# Finding a target lattice parameter a for Ta2Nb5VN8 (P3m1) by varying the pressure

At which pressure does the lattice parameter a of Ta2Nb5VN8 (P3m1) reach 3.1479 Å, within 0.0030 Å? We answer this with calculations using r2SCAN in the unnamed code. Runs are available at 0, 3, 6, 9 and 12 GPa and at no other settings.

A first calculation at 12 GPa yields 3.0829 Å. It helps to recall that pressure usually shortens the lattice parameters. With the value too low, this points us toward 9 GPa, which gives 3.0983 Å. A straight line through the last two runs reaches the target at about -0.7 GPa. The nearest available setting is 0 GPa, which gives 3.1483 Å. This is within the tolerance of the target, so the search ends here after three runs.